**Finding the biaxial strain in the (100) plane that gives Al5Ga3N8 (P-4) a target mean nearest-neighbour distance**

For Al5Ga3N8 (P-4), the mean nearest-neighbour distance should come to 1.9001 Å, within 0.0010 Å. Calculations with PET-OMat-S in UPET determine the biaxial strain in the (100) plane needed. Calculations are available only at the following settings: -3.6, -2.4, -1.2 and 0 %.

At -1.2 %, the result is 1.9074 Å.

So far the result is too high. It is known that stretching a crystal usually moves its atoms apart. The search therefore continues with -3.6 % and obtains 1.8916 Å.

From the last two runs, a linear estimate gives about -2.3 %. The closest available setting, -2.4 %, yields 1.8995 Å.

With this value inside the tolerance, no further runs are needed.